### Dependence of the volume per atom of BaSr2Ge3O9 (P4/mmm) on biaxial strain in the (110) plane

The task is to locate the biaxial strain in the (110) plane for which the volume per atom of BaSr2Ge3O9 (P4/mmm) equals 11.745 Å³, with a tolerance of 0.040 Å³. All runs use rigid-ion Morse in LAMMPS 22 Jul 2025. Because the runs were restricted to 0, +1.5, +3 and +4.5 %, intermediate settings are not considered here.

Starting at 0 %, the calculation returns 11.486 Å³. As the result is too low and stretching a crystal usually gives it more volume, the search moves to +1.5 %. That run gives 11.737 Å³. Since the target of 11.745 Å³ is met within the tolerance, the search stops here.